Our goal is a band gap of 0.49 eV, within 0.08 eV, among 9 crystals of space group I2_12_12_1. We compute the band gap of one candidate after another with HSE06 in VASP 6.6.1.

Earlier calculations give the volume per atom of each candidate:

```json
[
  {"candidate": "MgGeAsP", "volume per atom (Å³)": 23.22},
  {"candidate": "AlAuSeS", "volume per atom (Å³)": 22.43},
  {"candidate": "CuBSeS", "volume per atom (Å³)": 15.49},
  {"candidate": "AlCuSeS", "volume per atom (Å³)": 20.19},
  {"candidate": "MgSnBiP", "volume per atom (Å³)": 30.21},
  {"candidate": "ZnSiAsP", "volume per atom (Å³)": 20.28},
  {"candidate": "ZnGeSbP", "volume per atom (Å³)": 24.08},
  {"candidate": "ZnSiSbAs", "volume per atom (Å³)": 24.50},
  {"candidate": "AlAgSeS", "volume per atom (Å³)": 22.97}
]
```

Among crystals of space group I2_12_12_1, a larger volume per atom mostly goes with a smaller band gap, according to earlier results. This guides our next pick.

1. Our first choice, ZnSiSbAs, yields 1.07 eV.
2. The value is too high. Next comes MgSnBiP, whose volume per atom of 30.21 Å³ is larger, and it gives 0.47 eV.

This crystal meets the requirement, and we end the search.